## Control of maximum zone-centre phonon frequency without LO shift in InP (zinc blende) by strain along [111] under uniaxial stress

Using Vashishta in LAMMPS, runs at several settings of the strain along [111] under uniaxial stress are made until the maximum zone-centre phonon frequency without LO shift of InP (zinc blende) lies within 0.5 cm⁻¹ of 319.5 cm⁻¹. The available settings are limited to -2, -1, 0, +1 and +2 %.

At 0 %, the first run yields 320.4 cm⁻¹.

The result is too high. With only one point the direction is unknown, so the next run is at -1 %, giving 325.4 cm⁻¹.

The wrong direction was taken. At +1 %, on the other side, the value is 317.9 cm⁻¹.

Since 319.5 cm⁻¹ falls between the results for the neighbouring settings 0 % and +1 %, and neither result is within the tolerance, no setting is accepted. The closest is 0 %, with 320.4 cm⁻¹. A straight line through both results meets the target at about +0.4 %.

The table below lists all runs described above, in the order in which they were performed.

| strain (%) | max. phonon at Γ, no LO shift (cm⁻¹) |
|---|---|
| 0 | 320.4 |
| -1 | 325.4 |
| 1 | 317.9 |